Tuning the Poisson's ratio of Si2SnC (Fmm2) by strain along [001] under uniaxial stress

This section describes a search for the strain along [001] under uniaxial stress that brings the Poisson's ratio of Si2SnC (Fmm2) to 0.2680, with a tolerance of 0.0010. All runs use PBEsol in Quantum ESPRESSO 7.5. The available settings are limited to -1, 0, +1 and +2 %, and no runs are possible at other values.

The initial setting is 0 %, for which the calculation gives 0.2765.

This value is above the target. Since the direction of the required change cannot be inferred from a single run, a second run is made at -1 %, which gives 0.2820.

A straight line through the last two runs reaches the target at about +1.5 %. The nearest available setting, +2 %, is used next and gives 0.2661.

Since the results at 0 % and +2 % bracket the target, a run at +1 % is carried out next and yields 0.2713.

A setting within the tolerance is not found. The results for the adjacent settings +1 % and +2 % lie on either side of the target of 0.2680, each outside the tolerance. Of the two, +2 % is closer, at 0.2661. The target is estimated to be reached at about +1.6 % by a straight line between them.